# Matching a set minimum direct gap within crystals of space group R-3m

We look among 10 crystals of space group R-3m for one whose minimum direct gap is 4.6 eV, to within 0.2 eV. Each candidate is calculated separately with r2SCAN+D3(BJ) in GPAW. Here is the formation energy of each candidate, known from earlier calculations:

| candidate | formation energy (eV/atom) |
|---|---|
| B4PN3 | −0.80 |
| ScHO2 | −2.79 |
| LiBiF4 | −2.63 |
| AgBiF4 | −2.06 |
| Zn3CdCl8 | −1.37 |
| CdBr2 | −1.24 |
| Cd2I3Cl | −1.06 |
| Bi2Te3 | −0.26 |
| GaSe | −0.68 |
| In2Se3 | −0.67 |

Earlier results for crystals of space group R-3m show that those with a higher formation energy mostly have a smaller minimum direct gap. That guides the choice here.

We start with GaSe, which gives 1.3 eV. The result is below the target, so we move to a lower formation energy. LiBiF4 has −2.63 eV/atom and gives 4.8 eV. So this is the crystal we were looking for.